# The volume per atom of LaC2 (I4/mmm) as a function of strain along [110] under uniaxial stress

For LaC2 (I4/mmm), we seek the strain along [110] under uniaxial stress at which the volume per atom comes to 16.52 Å³ within 0.02 Å³, using PBEsol calculations in CP2K 2026.2. Calculations are available only at -1, 0, +1 and +2 %, so the answer must be chosen from these settings.

The search begins at 0 % with a value of 16.64 Å³. The value so far is too high. Since stretching a crystal usually gives it more volume, the next run uses −1 %, which gives 16.53 Å³. This meets the target of 16.52 Å³ within the tolerance, and no further runs are needed.